Adjusting strain along [0001] under uniaxial stress in PbTiO3 (R3m) until the mean nearest-neighbour distance matches the target

Question for this entry: at which strain along [0001] under uniaxial stress does the mean nearest-neighbour distance of PbTiO3 (R3m) come to 1.9983 Å (within 0.0005 Å)? I answer it with MACE-MPA-0 runs in MACE. My runs have to be done at one of -2, -1, 0, +1 and +2 %.

Starting at 0 %, I get 1.9934 Å. The value is below the target. To find out which way to move, I ran +2 %, which gives 1.9886 Å. By a straight line through the last two results, the target lies at about -2.0 %. I ran the nearest setting, -2 %, and got 1.9981 Å. Good enough: the result is within tolerance, and I made three runs in total.